Here the aim is to find, among 10 crystals of three elements, one with a mean nearest-neighbour distance of 2.079 Å, within 0.030 Å. The calculations use PBE+D3(BJ) in CP2K and cover one candidate at a time.

The following table gives the mean atomic mass of every candidate. This property is known in advance.

```
candidate         mean atomic mass (u)
MgZn3Te4 (Amm2)                   91.4
GaTeCl (Pnnm)                     77.6
In2BAs3 (P3m1)                    77.5
Hg3SeS2 (I-4m2)                  124.1
La4BiSb3 (Pm-3m)                 141.2
ZnIn2O4 (spinel)                  51.3
AlPS4 (P-42c)                     31.0
TlSbO2 (P4mm)                     89.5
Cd2AsCl (R3m)                     83.8
BiSCl (Pnma)                      92.2
```

The choice is guided by earlier results. For crystals of three elements, those with a higher mean atomic mass mostly show a larger mean nearest-neighbour distance. First, TlSbO2 is calculated. The result is 2.237 Å. The value is too high. So the search moves to a lower mean atomic mass. The next candidate is In2BAs3 (77.5 u), which gives 2.371 Å. The result for In2BAs3 moved away from the target. This goes against the rule of thumb. So the mean atomic mass is not all that counts. The search goes on. Since the value is too high, a candidate with a lower mean atomic mass is chosen next. This is ZnIn2O4, whose mean atomic mass is 51.3 u, and its result is 2.087 Å. The value is close enough to 2.079 Å. This crystal is therefore the answer.